Which of 14 films with (110) faces that contain chlorine has an electron affinity of 1.419 eV, within 0.100 eV? The electron affinity is calculated with PBEsol in GPAW, one candidate at a time. Previous calculations provide the mean nearest-neighbour distance for each candidate, shown in the table.

```json
[
  {"candidate": "AgCl(110)", "crystal structure": "rock salt", "film": "9.6 Å", "mean nearest-neighbour distance (Å)": 2.66},
  {"candidate": "Cs5I2Cl3(110)", "crystal structure": "–", "film": "14 Å, I at the surface", "mean nearest-neighbour distance (Å)": 3.53},
  {"candidate": "Na2BrCl(110)", "crystal structure": "P4/mmm", "film": "11.5 Å", "mean nearest-neighbour distance (Å)": 2.83},
  {"candidate": "CsCl(110)", "crystal structure": "rock salt", "film": "12.2 Å", "mean nearest-neighbour distance (Å)": 3.37},
  {"candidate": "CsKCl2(110)", "crystal structure": "–", "film": "9 Å, Cs at the surface", "mean nearest-neighbour distance (Å)": 3.10},
  {"candidate": "CuCl(110)", "crystal structure": "zinc blende", "film": "7.5 Å", "mean nearest-neighbour distance (Å)": 2.24},
  {"candidate": "Cs5Cl3F2(110)", "crystal structure": "–", "film": "14 Å, F at the surface", "mean nearest-neighbour distance (Å)": 3.23},
  {"candidate": "LiAgCl2(110)", "crystal structure": "P4/mmm", "film": "13.3 Å", "mean nearest-neighbour distance (Å)": 2.60},
  {"candidate": "KCl(110)", "crystal structure": "rock salt", "film": "6.6 Å", "mean nearest-neighbour distance (Å)": 3.07},
  {"candidate": "Cs2NaInCl6(110)", "crystal structure": "Fm-3m", "film": "7.4 Å", "mean nearest-neighbour distance (Å)": 2.72},
  {"candidate": "Cs2Ga2Br3Cl3(110)", "crystal structure": "Fmm2", "film": "15.0 Å", "mean nearest-neighbour distance (Å)": 2.70},
  {"candidate": "CsLi2Cl3(110)", "crystal structure": "Cmcm", "film": "7.3 Å", "mean nearest-neighbour distance (Å)": 2.49},
  {"candidate": "LiCl(110)", "crystal structure": "rock salt", "film": "9.0 Å", "mean nearest-neighbour distance (Å)": 2.44},
  {"candidate": "KNaCl2(110)", "crystal structure": "–", "film": "9 Å, Na at the surface", "mean nearest-neighbour distance (Å)": 2.84}
]
```

The mean nearest-neighbour distance serves as a guide here, since earlier results for films with (110) faces that contain chlorine show that a larger mean nearest-neighbour distance mostly comes with a smaller electron affinity.

1. We start with Na2BrCl(110) and obtain 1.964 eV.
2. The value exceeds the target, so the next candidate has a larger mean nearest-neighbour distance. KCl(110), at 3.07 Å, gives 1.453 eV.

This is the crystal that was looked for. Total: two runs.